A search for a given formation energy among crystals of space group R-3m that contain nickel

In this exercise, the formation energy of 11 crystals of space group R-3m that contain nickel is calculated one at a time with PBEsol in VASP until one comes within 0.030 eV/atom of -0.405 eV/atom.

The mean atomic mass of each candidate is already known and is listed below:

| candidate | mean atomic mass (u) |
|---|---|
| Co3NiPd4 | 82.65 |
| NiAu | 127.83 |
| Mg2GaNi3 | 49.07 |
| NiO | 37.35 |
| Ni2PdPt | 104.72 |
| AlNi | 42.84 |
| Y2Ni3S2 | 59.72 |
| Fe2Ni2Pt | 84.83 |
| Mn2Ni4AuSi | 71.21 |
| FeNiSi4 | 37.81 |
| Ni4CuAgSn2 | 80.45 |

For crystals of space group R-3m that contain nickel, the mean atomic mass and the formation energy mostly rise together in earlier results, with a higher mean atomic mass going with a higher formation energy. The choice below follows this.

The search begins with Mg2GaNi3, whose formation energy is -0.365 eV/atom.

Too high. A lower mean atomic mass is needed, so AlNi (42.84 u) is next, giving -0.420 eV/atom.

The search among the candidates therefore ends with this crystal, whose result lies within the tolerance.